## Looking for the share of Ga replaced by In that gives GaAlN2 (P3m1) the wanted lattice parameter a

This search looks for the share of Ga replaced by In that brings the lattice parameter a of GaAlN2 (P3m1) to 3.21 Å (tolerance 0.01 Å). Calculations use PBE+D3 in Quantum ESPRESSO 7.5. The available settings are limited to 0, 33.3, 66.7 and 100 %, and the answer must be sought among these.

First run at 0 %: 3.15 Å. Since the first run already used an extreme setting and its value was too low, the search can only move one way. 66.7 % is next and gives 3.27 Å.

Drawing a straight line through the last two points puts the target near 33 %. So next is 33.3 %: 3.21 Å. That matches 3.21 Å within the tolerance. Search finished.